Among 8 crystals of space group P-4, which one has a formation energy of -1.06 eV/atom, to within 0.10 eV/atom? Candidates are calculated one after the other with PBEsol in VASP.

The following table gives the volume per atom of each candidate, taken from previous calculations.

| candidate | volume per atom (Å³) |
|---|---|
| La2Y2Sc3AlO12 | 12.008 |
| Sr3CaHf2Sn2O12 | 13.172 |
| SrCa3Hf2Sn2O12 | 12.824 |
| Na3LiGa4S8 | 22.000 |
| Na6AsPSe8 | 23.947 |
| Ti3SnTe8 | 27.416 |
| Mg5Cd3S8 | 23.322 |
| La3Sc2Al2BiO12 | 11.820 |

Previous calculations on crystals of space group P-4 show a tendency for the formation energy to be higher when the volume per atom is larger. This tendency informs the choice of the next candidate. La3Sc2Al2BiO12 is taken as the first candidate. The calculated formation energy is -3.21 eV/atom. Since the result falls short of the target, the next candidate should have a larger volume per atom. Mg5Cd3S8, at 23.322 Å³, is selected and yields -1.12 eV/atom. This crystal is therefore the one sought, and the search ends after two runs.